Tuning the mean nearest-neighbour distance of Au4NCl (I-4m2) through the pressure

Calculations with PET-OMAD-S in UPET 0.3.1 are used to find the pressure at which the mean nearest-neighbour distance of Au4NCl (I-4m2) comes to 2.1775 Å, within 0.0030 Å. The available runs cover 0, 4, 8 and 16 GPa and nothing in between.

The search opens at 0 GPa, where the result is 2.1947 Å. It is known that pressure usually brings the atoms closer together. With the current value too high, the search moves to 4 GPa and obtains 2.1766 Å. The value meets the target of 2.1775 Å within the tolerance. The search is complete after two runs. Exactly 2.1775 Å would lie at about 3.80 GPa, judging by interpolation between the runs.